**Selection among point defects in crystals that contain oxygen by substitution energy**

This section searches 12 point defects in crystals that contain oxygen for a substitution energy of 1.255 eV within 0.200 eV, calculating one candidate at a time with PBEsol in VASP 6.6.1.

The following table lists the candidates together with their change in volume per atom, taken from earlier calculations.

```
candidate	crystal structure	defect	change in volume (%)
YNbSi2O8	I-4	N-doped, cell of 24 atoms	0.842
Re2MoO9	Cmmm	N-doped, cell of 24 atoms	0.552
MgZnO2	Pm	Sb-doped, cell of 24 atoms	4.007
Hg6Si2O7	C2/m	Ge-doped, cell of 30 atoms	1.439
AlGaAg2O4	P-3m1	Ge-doped, cell of 32 atoms	0.966
In2O3	R-3c	Be-doped, cell of 30 atoms	-1.875
Ba2LaCu3O6	P4/mmm	Rb-doped, cell of 24 atoms	-0.447
MgAlInO4	R3m	Sn-doped, cell of 28 atoms	4.835
Lu2O3	P-3m1	Pb-doped, −1.5% biaxial strain in the (0001) plane, cell of 30 atoms	1.297
GaPbBO4	Pnma	Si-doped, cell of 28 atoms	-5.240
LaCuSeO	P4/nmm	Pb-doped, cell of 32 atoms	1.298
GeO2	Pbcn	N-doped, cell of 24 atoms	0.855
```

The selection relies on a trend found earlier for point defects in crystals that contain oxygen: a larger change in volume per atom mostly accompanies a higher substitution energy.

For Rb-doped Ba2LaCu3O6, the first candidate, the calculation gives 3.467 eV. Since the value is too high, the search moves to a smaller change in volume per atom and takes Be-doped In2O3 (-1.875 %), which yields 1.422 eV. The crystal sought has thereby been found, after two runs in total.